**Search among crystals of two elements for a given density**

Which of 11 crystals of two elements has a density within 0.300 g/cm³ of 4.381 g/cm³? Candidates are calculated one by one with PBEsol in Quantum ESPRESSO 7.5.

The following table gives the known mean atomic mass of each candidate.

```
candidate,structure,mean atomic mass (u)
AgMo,P4/nmm,102
SrS,rock salt,60
ScSi,Cmcm,37
CsC8,P6/mmm,25
CaTe,rock salt,84
NiSe,rock salt,69
Si5C,P-3m1,25
TaAl,P4/mmm,104
ZnSe,zinc blende,72
Rh3Te4,C2/m,117
Ti4C3,R-3m,33
```

Earlier results for crystals of two elements show that those with a higher mean atomic mass mostly have a higher density. This guides the choice of the next candidate. The search starts with Rh3Te4, which gives 8.961 g/cm³. Above target. Next is NiSe, chosen for its lower mean atomic mass (69 u), with the result 7.770 g/cm³. Since the value is above the target, a crystal with a lower mean atomic mass is chosen next. This is Ti4C3 (33 u), which gives 4.371 g/cm³. This is within the tolerance. The search ends after three runs with this crystal.